The target is a maximum zone-centre phonon frequency without LO shift of 459.26 cm⁻¹ for SnO (P4/nmm), within 2.00 cm⁻¹. The setting to vary is biaxial strain in the (001) plane. Each run uses LDA in CP2K 2026.2. The settings at which a calculation may be performed are restricted to 0, +0.5, +1 and +1.5 %.

The search begins at 0 %. There the value is 473.21 cm⁻¹.
An end setting was tried first, and the value was too high. The remaining settings all lie on one side of it. Next comes +1 %, which gives 455.66 cm⁻¹.
The target lies between the results at 0 % and +1 %. So the next run is at +0.5 %, between them. It gives 464.39 cm⁻¹.
Between +0.5 % and +1 % there is no other setting. The target, 459.26 cm⁻¹, falls between their results. Neither is close enough. The best result is 455.66 cm⁻¹, from +1 %. Interpolating linearly gives an estimate of about +0.79 %.